The question here is which of 12 crystals that contain caesium has an effective hole mass of 5.308 mₑ, within 0.200 mₑ. The effective hole mass is calculated with SCAN in VASP, for one candidate at a time.

The minimum direct gap of each candidate is already known from earlier calculations and is listed in the following table.

| candidate | structure | minimum direct gap (eV) |
|---|---|---|
| CsGeCl3 | cubic perovskite | 0.96 |
| CsCaBr3 | cubic perovskite | 5.42 |
| CsGaF4 | I-4m2 | 6.47 |
| CsGeI3 | cubic perovskite | 0.48 |
| CsGeBr3 | cubic perovskite | 0.63 |
| Cs2AgBiCl6 | Fm-3m | 3.01 |
| CsLiSe | P4/nmm | 2.80 |
| CsLuCdSe3 | Cmcm | 2.62 |
| CsScF4 | I-4m2 | 7.24 |
| CsSnI2Br | P4/mmm | 0.37 |
| CsPbBr3 | Pnma | 3.28 |
| CsPbI2Br | P4/mmm | 1.58 |

Previous calculations on crystals that contain caesium indicate that the effective hole mass is mostly larger where the minimum direct gap is larger. This relation, limited to crystals that contain caesium, is used to choose the next candidate.

The first candidate is CsGeI3, whose effective hole mass comes out as 0.043 mₑ. As the last result is too low, we move to CsScF4, whose minimum direct gap is larger at 7.24 eV, and obtain 5.234 mₑ. The value lies within the tolerance, so this is the crystal the search was meant to find.